# Which of the crystals that contain gallium has the wanted volume per atom?

Our aim was to find a candidate among 11 crystals that contain gallium with a volume per atom within 0.6 Å³ of 24.6 Å³. The calculations were done one crystal at a time in the chgnet package with CHGNet 0.3.0+D3(BJ).

For every candidate the mean atomic mass is already known, and we list it here.

```
candidate           mean atomic mass (u)
Al2GaAs2P (P3m1)                   50.75
GaAlN2 (P4/mmm)                    31.18
GaBPN (P-6m2)                      31.38
AlGa3In2As6 (P31m)                 76.28
GaIn2N3 (P3m1)                     56.90
GaS (R-3m)                         50.89
GaAl3N4 (Pm-3m)                    25.84
Ga3InSb2As2 (Pm)                   89.67
Ga2O3 (R-3c)                       37.49
Al2GaAsP2 (Imm2)                   43.43
GaInP2 (P3m1)                      61.62
```

Earlier results for crystals that contain gallium show that those with a higher mean atomic mass mostly have a larger volume per atom. We used this to guide which candidate to try.

For Ga3InSb2As2, our first candidate, we get a volume per atom of 26.8 Å³. The value is above the target, so we picked AlGa3In2As6, which has a lower mean atomic mass (76.28 u). Its result is 24.5 Å³. So this is the crystal we were looking for.